# Screening crystals that contain tellurium for a target volume per atom

Among 14 crystals that contain tellurium, one was sought whose volume per atom came to 30.733 Å³, to within 0.500 Å³. The candidates were calculated one by one with r2SCAN, using VASP. Already known for all candidates was the mean atomic mass, as shown in the following table.

```
candidate   structure  mean atomic mass (u)
Ga2In6Te7S       Amm2                 109.6
Zn3TeS2         I-4m2                  64.6
Mg4Te3S            Cm                  64.0
SrSnTe2        P4/mmm                 115.4
LaTeF          P6_3mc                  95.2
ZnHgTeS           R3m                 106.4
In2CuAuTe4        I-4                 125.1
SnPbTe2          Pmm2                 145.3
ZnCu2GeTe4      I-42m                  96.9
Ag2HgSnTe4      I-42m                 130.7
Hg2PbTe2Se       Imm2                 157.1
Ag3BiTe4         C2/m                 130.4
Hf2Te3Se           Pm                 136.5
Mg3ZnTeSe3       Imma                  62.9
```

Among crystals that contain tellurium, a higher mean atomic mass had mostly gone with a larger volume per atom in earlier results. The choice of candidates followed this trend. The first crystal calculated was Ag3BiTe4. Its volume per atom came out at 27.893 Å³. This was too low, so a crystal with a higher mean atomic mass was taken next: SnPbTe2, whose mean atomic mass was 145.3 u. It gave 34.089 Å³. By a linear estimate through the last two results, the target lay at a mean atomic mass of about 137.2 u. Of those not yet calculated, Hf2Te3Se, at 136.5 u, came closest. It gave 31.193 Å³. This result met the target of 30.733 Å³ within the tolerance, so the crystal sought had been identified after three runs.